Calculations at the PBEsol level in the unnamed plane-wave code are used here to find, one by one, which of 10 crystals of two elements has a volume per atom of 15.91 Å³, within 0.50 Å³.

Each candidate comes with a known mean atomic mass, listed here.

```
candidate,structure,mean atomic mass (u)
HfGe2,fluorite,107.9
ZrZn2,cubic Laves,74.0
MgS,rock salt,28.2
Ta2H,P-4m2,121.0
GeSe,rock salt,75.8
MgF2,Pa-3,20.8
CsBi2,cubic Laves,183.6
Be2C,Fm-3m,10.0
CuO,rock salt,39.8
AlPt3,Cu3Au type,153.1
```

Among crystals of two elements, a higher mean atomic mass has mostly gone with a larger volume per atom in earlier results, and the choice here follows this.

1. For the first candidate, CuO, the volume per atom comes out at 9.09 Å³.
2. Too low. Next is GeSe, whose mean atomic mass of 75.8 u is higher, with a result of 21.50 Å³.
3. Joining the last two results by a straight line gives a mean atomic mass of about 59.6 u. ZrZn2, with 74.0 u, is nearest among those left and yields 16.07 Å³.

The search is complete after three runs, since this crystal meets the target.